Target: a volume per atom of 12.11 Å³ for K2NbSbO6 (Pmm2), within 0.04 Å³. Setting varied: biaxial strain in the (100) plane. Method: PBEsol in the unnamed code. Only the settings -3, -2, -1 and 0 % can be used here, so any value in between has to be judged from these runs.

A first calculation at 0 % returns 12.63 Å³.

The current value is too high, and stretching a crystal usually gives it more volume. This points to −1 % as the next setting. The run gives 12.43 Å³.

A straight line through the last two runs reaches the target at about −2.6 %. The nearest available setting is −3 %, which gives 12.03 Å³.

With the target bracketed by −3 % and −1 %, we choose −2 % in between. This gives 12.23 Å³.

The search ends without a match. Settings −3 % and −2 % are adjacent and bracket the target of 12.11 Å³, yet both miss the tolerance. Of the two, −3 % comes closest with 12.03 Å³. Interpolating linearly between them puts the target at roughly −2.6 %.